# A crystal with the target work function among films that contain titanium

I want to find which of 15 films that contain titanium has a work function of 4.29 eV, within 0.05 eV. I calculate the work function one candidate at a time with LDA in Quantum ESPRESSO. Earlier calculations give the following mean nearest-neighbour distance for the candidates:

| candidate | crystal structure | film | mean nearest-neighbour distance (Å) |
|---|---|---|---|
| Ti3Mo2Si5(010) | – | 10 Å, Mo at the surface | 2.60 |
| Ti3NbN4(11-20) | R-3m | 4.5 Å | 2.04 |
| TiNiCu(110) | I4mm | 4.3 Å | 2.33 |
| YTiO3(001) | Pnma | 10.4 Å | 2.00 |
| TiMoN2(10-10) | P-3m1 | 12.2 Å | 2.07 |
| TiTaWMo(010) | Cmm2 | 9.1 Å | 2.67 |
| Ti2O3(0001) | R-3c | 4.6 Å | 1.85 |
| ZrTiN(100) | Pmn2_1 | 6.3 Å | 2.01 |
| TiSi(001) | Pnma | 12.3 Å | 2.43 |
| Zr2Ti3Si5(010) | – | 10 Å, Zr at the surface | 2.61 |
| Ti2N(001) | I4_1/amd | 6.5 Å | 2.02 |
| TiWCN(11-20) | P3m1 | 8.6 Å | 2.06 |
| HfTiN2(110) | P4/mmm | 8.7 Å | 2.07 |
| TiVCN(11-20) | R3m | 4.4 Å | 1.97 |
| TiClF(11-20) | P6_3/mmc | 6.1 Å | 2.11 |

I rely on a trend seen in earlier results for films that contain titanium: those with a larger mean nearest-neighbour distance mostly have a larger work function.

For TiMoN2(10-10), the first candidate, I get 4.50 eV. The result is too high. Next is TiVCN(11-20), whose mean nearest-neighbour distance is smaller at 1.97 Å, and it gives 4.26 eV. This crystal meets the target within the tolerance, and I stopped after two runs.